For YSc2Al2GaN6 (C2), we searched for the pressure at which the volume per atom equals 10.30 Å³ to within 0.01 Å³, using PET-OMat-S+D3(BJ) as implemented in UPET. Only the settings 0, 2, 4 and 6 GPa are accessible in these calculations.

We started at 0 GPa, which gives 10.60 Å³. At this point the value is too high. It is known that pressure lowers the volume per atom. Following this, we chose 4 GPa, which gives 10.39 Å³. A straight line through the last two runs reaches the target at about 5.7 GPa. The nearest available setting is 6 GPa, which gives 10.30 Å³. This value is close enough to the target of 10.30 Å³, and no further runs are needed.